**Finding the pressure that gives Cd3HgTe4 (P-43m) the wanted density**

The task was to determine the pressure that brings the density of Cd3HgTe4 (P-43m) to 6.53 g/cm³ within 0.04 g/cm³. I used LDA in VASP 6.6.1 for this. The calculations can only be carried out at 0, 2, 4 and 8 GPa, so the answer is limited to these settings.

At 4 GPa, the first calculation gave 7.04 g/cm³. It is known that pressure raises the density. As the value was too high, the next run used 2 GPa, and the result was 6.81 g/cm³. A linear estimate based on the last two runs gives about -0.4 GPa, so I took the nearest available setting, 0 GPa. It gave 6.55 g/cm³. As this is within the tolerance, no further runs were needed. The search took three runs in total.